**Screening crystals that contain potassium by band gap**

Here we search 12 crystals that contain potassium for a band gap of 1.51 eV, to within 0.10 eV. Each candidate is calculated in turn with HSE06, using PySCF. Before these calculations, the crystal structures were relaxed with PBEsol. Already known for all candidates is the mean atomic mass, listed below.

| candidate | mean atomic mass (u) |
|---|---|
| KZnP (P6_3/mmc) | 45 |
| KSnP (P6_3mc) | 63 |
| K4PCl (P-6m2) | 37 |
| K2BaGeO4 (I-4) | 44 |
| KInSe2 (I4/mcm) | 78 |
| K4AgAuSbAs (Cm) | 82 |
| RbKH2 (P4/mmm) | 32 |
| K2S (P6_3/mmc) | 37 |
| KSr2AsBr2 (P-6m2) | 75 |
| KHgSb (P6_3/mmc) | 120 |
| K4H3I (Pm-3m) | 36 |
| KBr (CsCl type) | 60 |

For crystals that contain potassium, earlier data suggest the mean atomic mass and the band gap mostly move in opposite directions: a higher mean atomic mass usually means a smaller band gap. This steers the search.

The first candidate is KSr2AsBr2, with a band gap of 1.07 eV. The result is below the target. Moving to a lower mean atomic mass, we try KSnP (63 u), which gives 1.54 eV. So KSnP is the match, at 1.54 eV, found after two runs.